Tuning the volume per atom of W2Mo2TeSe7 (Pm) by biaxial strain in the (001) plane

We seek the biaxial strain in the (001) plane that brings the volume per atom of W2Mo2TeSe7 (Pm) to 18.7 Å³. The tolerance is 0.1 Å³. Calculations use GFN1-xTB in tblite 0.8.0. Calculations are available only at -2, -1, 0, +1 and +2 %.

We start at 0 %. This gives 19.4 Å³. So far the value is too high. The next setting is -2 %, chosen because stretching a crystal usually gives it more volume. It gives 18.7 Å³. The target is reached within the tolerance. In total, two runs were made.